For SiC (zinc blende), the biaxial strain in the (110) plane is sought at which its mean nearest-neighbour distance comes to 1.8879 Å, within 0.0010 Å, by means of LDA calculations performed with CP2K 2026.2. Calculations are available only at 0, +1.5, +3 and +4.5 %, so the answer can be given only in terms of these settings.

A first calculation at 0 % gives a value of 1.8704 Å.
It is established that stretching a crystal usually moves its atoms apart. As the value found up to this point is too low, the search continued at +3 %, where the calculation gave 1.8874 Å.
The result is thus within the tolerance, which concludes the search after two runs.